### Matching a wanted estimated Vickers hardness across crystals that contain aluminium

Which of 11 crystals that contain aluminium has an estimated Vickers hardness of 3.30 GPa within 0.40 GPa? Estimated Vickers hardness is calculated one candidate at a time with MACE-MPA-0 in MACE. Each candidate's formation energy is already known from earlier calculations:

| candidate | formation energy (eV/atom) |
|---|---|
| AlIn3N4 (P-43m) | −0.30 |
| Al3As2P (I-4m2) | −0.53 |
| AlIn2As2P (P3m1) | −0.30 |
| Al2Ga3InN6 (P3m1) | −0.69 |
| Al3PN2 (Cmc2_1) | −1.06 |
| Al2Ga6SbAs7 (P3m1) | −0.35 |
| AlGaIn4As6 (Cm) | −0.28 |
| Al2GaIn3Sb4As2 (Cm) | −0.19 |
| AlGaB2N4 (P-42m) | −0.79 |
| AlGa4As5 (I-4) | −0.38 |
| Al3SbAs2 (I-4m2) | −0.35 |

The search is guided by earlier results for crystals that contain aluminium: where the formation energy is higher, the estimated Vickers hardness is mostly lower. The first candidate, AlGa4As5, gives 5.10 GPa. Above the target, so a higher formation energy is tried next. AlIn3N4, at −0.30 eV/atom, gives 8.81 GPa. Against the rule of thumb, the result for AlIn3N4 moved away from the target. Formation energy alone does not decide it. Search continues. With the result above the target, we turn to a higher formation energy. The candidate Al2GaIn3Sb4As2 has a formation energy of −0.19 eV/atom and gives 3.44 GPa. Match found after three runs: this crystal meets 3.30 GPa within tolerance.